The question was which of 11 crystals of three elements has a longitudinal speed of sound of 4.65 km/s, within 0.10 km/s. The longitudinal speed of sound had to be calculated with LDA in VASP for one candidate at a time. Earlier calculations provide the volume per atom for all of the candidates, which I list here.

```
candidate,structure,volume per atom (Å³)
LuTaO4,I-4m2,13.7
MgSiO3,C2/m,9.7
FeNiS4,P2/m,13.5
GaAlN2,P3m1,10.7
In4SeS5,C2,22.0
NaAlGe,half-Heusler,20.3
LuGaO3,R3c,10.8
TaAgO3,cubic perovskite,12.1
Li2SO3,Cc,10.0
NaMoS3,cubic perovskite,20.2
SnSiO4,Cmmm,9.7
```

In earlier results for crystals of three elements, the volumes per atom and longitudinal speeds of sound mostly move in opposite directions, a larger volume per atom going with a lower longitudinal speed of sound. I used this when choosing among the candidates.

The first candidate was LuTaO4, for which the longitudinal speed of sound came out as 5.47 km/s. As the value was too high, I moved to NaMoS3, whose volume per atom of 20.2 Å³ is larger. It gave 6.29 km/s. Contrary to the rule of thumb, NaMoS3 moved the result away from the target. The volume per atom clearly does not decide the matter alone, and the search went on. To bring the value down, the next crystal needed a larger volume per atom. I took In4SeS5, with 22.0 Å³, and the result was 4.67 km/s. That result identifies the crystal I was looking for, and no further candidates were examined.